### Share of Hf replaced by Nb required for a target mean nearest-neighbour distance of HfC (rock salt)

Calculations with LDA in GPAW 26.7.0 determine the share of Hf replaced by Nb at which the mean nearest-neighbour distance of HfC (rock salt) comes to 2.206 Å, within 0.004 Å. The accessible settings are limited to 0, 25, 50, 75 and 100 %.

First run: 0 %, with 2.290 Å.
The first run used an extreme setting and gave a value that is too high, which leaves settings on one side only. The next is 50 %, giving 2.240 Å.
A straight line through the last two runs reaches the target at about 84 %. The nearest available setting, 75 %, gives 2.227 Å.
The change went the right way but not far enough. At 100 %, further on, the result is 2.208 Å.
The result is within the tolerance, so the search stops here, after four runs.

The following table collects each run described, in chronological order.

```
share replaced (%)	mean nearest-neighbour distance (Å)
0	2.290
50	2.240
75	2.227
100	2.208
```